For Si3Sn (P2/m), we look for the thickness of a hydrogen-capped film with (100) faces at which the electron affinity equals 3.491 eV within a tolerance of 0.020 eV. The answer is found by running r2SCAN calculations in VASP 6.6.1 at several settings. Because runs are possible only at 5.7, 11.4, 17.1 and 22.8 Å, any setting outside this list lies beyond what the data set can address.

The initial run is made at 17.1 Å and gives 3.926 eV.

This is too high, and a single run does not show which way to move, so a second run is made at 5.7 Å, which gives 3.492 eV. The result falls within the tolerance around the target 3.491 eV, which ended the search after two runs.